We have 13 crystals that contain chlorine. We want one whose minimum direct gap is 1.625 eV, give or take 0.100 eV. Candidates are calculated one by one with PBE+D3 in SIESTA 5.4.2. The table shows the volume per atom for every candidate, taken from earlier calculations.

| candidate | structure | volume per atom (Å³) |
|---|---|---|
| LaBrCl2 | Pm | 28.06 |
| AlCl3 | C2/m | 23.00 |
| CdBiClO2 | P2_1/m | 19.70 |
| Cs2BaSnBr5Cl | Amm2 | 41.79 |
| Cs2CdSnBr5Cl | Amm2 | 35.63 |
| KClO3 | R3m | 15.92 |
| LaClO | P4/nmm | 19.52 |
| RbClO3 | R3m | 17.16 |
| Cs2SnPbBr5Cl | Amm2 | 39.22 |
| CsCdCl3 | cubic perovskite | 29.82 |
| Na6CdCl8 | Fm-3m | 23.84 |
| BaCaCl2F2 | R3m | 23.50 |
| CsClO3 | R3m | 19.17 |

Earlier results for crystals that contain chlorine show a pattern. Those with a larger volume per atom mostly have a smaller minimum direct gap. This guides our choice.

First up is Cs2SnPbBr5Cl, with a result of 0.918 eV. Too low. The next candidate should have a smaller volume per atom. We take Cs2CdSnBr5Cl (35.63 Å³), which gives 1.667 eV. That is the crystal we wanted. It took two runs.